For Na2Te (antifluorite), we are looking for the isotropic strain that gives a band gap of 1.91 eV within 0.01 eV. Each run is a PBEsol calculation in the unnamed plane-wave code. The available settings are -3, -2.5, -2, -1.5, -1, -0.5, 0, +0.5, +1, +1.5, +2 and +3 %, and nothing in between can be run.

Starting from 0 %, we get 2.02 eV. Too high so far. To see which way the value moves, we ran a second point at -0.5 % and got 2.06 eV. The linear estimate from the two most recent runs is about +1.38 %, so we went to the nearest available setting, +1.5 %. That gives 1.91 eV. With that inside the tolerance, we can stop. The search used three runs altogether.